### Identifying one of the point defects in crystals that contain niobium with a specified change in volume per atom

This entry records a search among 15 point defects in crystals that contain niobium for one with a change in volume per atom of 2.37 %, to within 0.10 %. Candidates are calculated one after another using PBE+D3(BJ) in VASP. The distance to the site's neighbours of each candidate is known from earlier calculations and is listed below.

| candidate | crystal structure | defect | mean distance to neighbours (Å) |
|---|---|---|---|
| NbMo3S8 | Pmm2 | Bi-doped, cell of 24 atoms | 2.6381 |
| NbWMo2S8 | Pmm2 | Se-doped, cell of 24 atoms | 2.5482 |
| TaNbSe2S2 | P3m1 | Cl-doped, cell of 24 atoms | 2.5850 |
| NbW2MoSe8 | Pmm2 | 12.5% Sb | 2.8850 |
| NbSnSeS3 | P3m1 | W-doped, cell of 24 atoms | 2.4905 |
| NbMoS4 | P-6m2 | V-doped, cell of 24 atoms | 2.3733 |
| ZrNbMo2S8 | P3m1 | In-doped, cell of 36 atoms | 2.6516 |
| TiNbTe2Se2 | Pm | I-doped, cell of 24 atoms | 2.8053 |
| NbMoSe2S2 | P3m1 | As-doped, cell of 24 atoms | 2.5669 |
| NbCl4 | C2/m | Se-doped, cell of 30 atoms | 2.4952 |
| NbWS4 | P-6m2 | Al-doped, cell of 24 atoms | 2.4350 |
| Nb2CS2 | R-3m | 25% Ta | 2.3475 |
| TiNbSn2S8 | P3m1 | 12.5% As | 2.6311 |
| NbMoTe2Se2 | P-6m2 | 25% V | 2.5353 |
| HfNbS4 | P-3m1 | Ta-doped, cell of 24 atoms | 2.4824 |

For point defects in crystals that contain niobium, previous results indicate that the change in volume per atom is mostly larger when the distance to the site's neighbours is larger. This is used to order the candidates. The search began with Se-doped NbCl4. Its change in volume per atom came out as 0.98 %. The result falls short of the target. The next candidate is therefore TiNbSn2S8 with 12.5% As, whose distance to the site's neighbours is larger at 2.6311 Å. Its result was −0.74 %. Against expectation, TiNbSn2S8 with 12.5% As gave a result further from the target. The distance to the site's neighbours does not account for everything, and the search goes on. As the value is too low, the search moved to a larger distance to the site's neighbours, choosing NbW2MoSe8 with 12.5% Sb (2.8850 Å). The calculation gave 2.41 %. The result matches the target of 2.37 %, so this is the crystal that was looked for. The search took three runs.